## Finding the biaxial strain in the (0001) plane that gives MoSeS (P-6m2) a target density

We look for the biaxial strain in the (0001) plane at which MoSeS (P-6m2) has a density of 6.25 g/cm³, within 0.01 g/cm³, and run LDA calculations in GPAW to find it. For this question, the data set offers runs at 0, +1, +2 and +3 % and nowhere else.

At 0 %, the first calculation yields 6.35 g/cm³. The current value is too high, and stretching a crystal usually lowers its density. The search therefore continues with +2 %, where it finds 6.16 g/cm³. A straight line through the last two runs reaches the target at about +1.1 %. The nearest available setting is +1 %, which gives 6.25 g/cm³. The result is close enough to the target, and no further run is needed.